# Target mean nearest-neighbour distance for Cu2ZnSnS4 (I-4): search over biaxial strain in the (001) plane

The aim is to find the biaxial strain in the (001) plane at which the mean nearest-neighbour distance of Cu2ZnSnS4 (I-4) reaches 2.3459 Å, within 0.0005 Å. This is determined by calculations with CHGNet 0.3.0 in the chgnet package. Runs can be performed at -1, 0, +1 and +2 %, and at no other setting.

Run 1 is made at 0 % and gives 2.3382 Å. It is known that stretching a crystal usually moves its atoms apart. As the value was too low, the search moved to +2 %, and the result was 2.3461 Å. This is within the tolerance, and the search was stopped after two runs. Interpolation between the runs gives about +1.95 % as the setting for exactly 2.3459 Å.